I am searching for the thickness of a film with (001) faces that brings the work function of Zr2HfCN2 (Immm) to 2.59 eV, within 0.01 eV. Each run is an r2SCAN+rVV10 calculation in VASP 6.6.1. The crystal structures had been relaxed with PBE before these calculations. I can only run the calculations at 4.9, 9.8, 14.7 and 19.6 Å.

Starting at 19.6 Å, I get 2.42 eV. My starting point was already at the end of the range, and the result there was too low. That leaves only one direction to go, so the next run was 14.7 Å, which gave 2.45 eV. Right direction, not far enough. Next is 4.9 Å, further on, which gives 2.60 eV. Close enough to 2.59 eV. Search done.